At which pressure does the lattice parameter b of Sr3Nb2S7 (C2/m) come to 6.711 Å, within 0.003 Å? Calculations with PBEsol in the unnamed plane-wave code answer this. For this exercise, the available settings are limited to 0, 0.5, 1, 1.5 and 2 GPa.

A first calculation at 0 GPa yields 6.736 Å. So far the result is too high, and it is known that pressure usually shortens the lattice parameters. The search therefore continues with 0.5 GPa and obtains 6.723 Å. From a linear estimate based on the last two runs, the target lies near 0.96 GPa. The closest setting we can use is 1 GPa, giving 6.710 Å. The target of 6.711 Å is now met within the tolerance, and the search is complete.